## Finding a crystal with a target linear thermal expansion coefficient at 300 K among crystals that contain iridium

Our question is which of 11 crystals that contain iridium has a linear thermal expansion coefficient at 300 K of 9.02 ×10⁻⁶/K, allowing a tolerance of 0.30 ×10⁻⁶/K. We calculate the linear thermal expansion coefficient at 300 K with PET-OMAD-S in UPET 0.3.1, one candidate after another.

Before we start, it helps to look at what earlier calculations tell us. The following table gives the Debye temperature for each candidate.

| candidate | structure | elastic Debye temperature (K) |
|---|---|---|
| TaIr3 | Cu3Au type | 417 |
| Sc3Ag2Ir | P-3m1 | 288 |
| Al3NiIrRu | P4mm | 479 |
| Li2GaIr | F-43m | 300 |
| AlIr | CsCl type | 404 |
| TaCo2Ir | P4/mmm | 447 |
| NbRhIr2 | P4/mmm | 439 |
| TiAlIrRu | F-43m | 463 |
| NiIr3Si8 | Pm-3m | 320 |
| CuIr | P4/mmm | 318 |
| PdIr3 | Cu3Au type | 393 |

A helpful pattern comes from earlier results for crystals that contain iridium: when the Debye temperature is higher, the linear thermal expansion coefficient at 300 K is mostly smaller. We use this to decide where to look.

1. Our first choice is TaCo2Ir. Its linear thermal expansion coefficient at 300 K turns out to be 6.00 ×10⁻⁶/K.
2. The result is too low. Following our rule, we turn to AlIr, which has a lower Debye temperature of 404 K, and obtain 8.41 ×10⁻⁶/K.
3. Estimate by straight line: Debye temperature ≈ 393 K. Next PdIr3 (393 K): 9.30 ×10⁻⁶/K.

This crystal therefore meets the target of 9.02 ×10⁻⁶/K within the tolerance, and the search stops after three runs.